Tuning the volume per atom of Al2NiCu (Imm2) by strain along [001] under uniaxial stress

This run series determines the strain along [001] under uniaxial stress at which the volume per atom of Al2NiCu (Imm2) reaches 12.684 Å³, within 0.006 Å³. Each run is a PBEsol calculation in VASP. The available settings are limited to -0.5, 0, +0.5 and +1 %.

Run one uses 0 %. It yields 12.694 Å³.

The value so far is too high. Since stretching a crystal usually gives it more volume, the next setting is taken from the side this points to. That setting is −0.5 %. It gives 12.665 Å³. The results for the neighbouring settings −0.5 % and 0 % enclose the target of 12.684 Å³. Both lie outside the tolerance. The workflow reports 0 % as the closest, with 12.694 Å³. A straight line through the two results crosses the target at about −0.17 %.